## Finding the biaxial strain in the (0001) plane that gives ZrHfSnSe6 (P3m1) a chosen minimum direct gap

The question now is at which biaxial strain in the (0001) plane the minimum direct gap of ZrHfSnSe6 (P3m1) reaches 1.534 eV, to within 0.008 eV. I answer it with GLLB-SC calculations in GPAW 26.7.0. The geometries used here come from an earlier relaxation with PBE+D3(BJ), which is a different method. Runs are possible at -1, 0, +1 and +2 %, and at no other settings.

My first calculation is at -1 %. It gives 1.358 eV.

Since the first run sat at the edge of the range and fell short, I can only move in one direction. I take 0 % and obtain 1.453 eV.

The linear estimate from the last two runs is about +0.9 %. The nearest setting I can use is +1 %, and there I obtain 1.511 eV.

The last step went the right way but not far enough, so I go on to +2 %. This gives 1.553 eV.

I cannot reach 1.534 eV with the settings available. The neighbours +1 % and +2 % bracket it without either being within the tolerance. My best choice is +2 %, with 1.553 eV, and a straight line between the two results suggests about +1.5 %.